We have 12 films with (010) faces and want one with an ionisation energy of 3.161 eV, within 0.100 eV. The ionisation energy is calculated for one candidate at a time, with PBEsol using the unnamed code.

Earlier calculations already give the band gap of each candidate, as listed in the table below.

```
candidate,crystal structure,film,band gap (eV)
NaLiAl2Se4(010),C222_1,9.6 Å,1.13
Ba2LaTaO6(010),C2/m,9.1 Å,2.20
SrSnS3(010),Pnma,7.7 Å,1.07
ScAlN2(010),Pna2_1,10.3 Å,2.41
YScN2(010),C2/m,5.0 Å,0.23
Sc2TiSiO7(010),Cm,8.7 Å,3.91
AlGaIn2As4(010),Cm,10.4 Å,0.77
Ga2O3(010),Pbcn,10.0 Å,1.00
BaZnF4(010),Cmc2_1,21.8 Å,4.63
ZnCd3Ge4N8(010),–,"14 Å, Zn at the surface",1.05
BaMgF4(010),Cmc2_1,21.9 Å,6.68
CaAgSb(010),Pnma,9.1 Å,0.37
```

For films with (010) faces, a larger band gap has mostly gone together with a higher ionisation energy in earlier results. We use this to decide which candidate to try.

First we calculate BaZnF4(010) and obtain 7.257 eV.

This is above the target. A smaller band gap should help. YScN2(010) has a band gap of 0.23 eV, and its result is 3.134 eV.

This crystal therefore meets the target, and the search stops after two runs.